The task is to set the biaxial strain in the (0001) plane so that the mean nearest-neighbour distance of GaBAs2 (R3m) is 2.1592 Å, give or take 0.0010 Å. We use PBE+D4 calculations in CP2K 2026.2. The runs are limited to -2.25, -1.5, -0.75 and 0 %.

The first result, at -1.5 %, is 2.1659 Å. It is known that stretching a crystal usually moves its atoms apart. The current value is too high, so the next setting was -2.25 %. This run gave 2.1594 Å. This result is within the tolerance. The search took two runs in total.